**Finding a crystal of the desired longitudinal speed of sound among crystals of space group I4/mmm**

The question was which of 13 crystals of space group I4/mmm had a longitudinal speed of sound of 1.98 km/s, within 0.20 km/s. The longitudinal speed of sound was calculated with PET-MAD-S 1.6 in UPET, one candidate at a time. Earlier calculations had already given the mean nearest-neighbour distance for every candidate. These values are collected below.

| candidate | mean nearest-neighbour distance (Å) |
|---|---|
| Al | 2.8237 |
| Ca2Sb | 3.2066 |
| RbI3 | 3.4145 |
| Hf4TiN5 | 2.2058 |
| ThGeSe | 2.9931 |
| NbMo2 | 2.7464 |
| Ti2Nb2C3N | 2.1837 |
| K2Na3F5 | 2.3163 |
| CuAgSn | 2.7176 |
| Ca2Bi | 3.2698 |
| TiAl3 | 2.7062 |
| HfAuGe | 2.6918 |
| Ca2As | 3.0043 |

Previous results had indicated that, among crystals of space group I4/mmm, a larger mean nearest-neighbour distance usually meant a lower longitudinal speed of sound, and candidates were chosen with this in view. The search began with K2Na3F5, which gave 5.20 km/s. The result exceeded the target, and a candidate with a larger mean nearest-neighbour distance was chosen, ThGeSe at 2.9931 Å. This gave 4.32 km/s. The value lay above the target. The next candidate therefore had a larger mean nearest-neighbour distance: RbI3, with 3.4145 Å, which gave 2.00 km/s. After three runs, RbI3 was found to meet the target, with 2.00 km/s.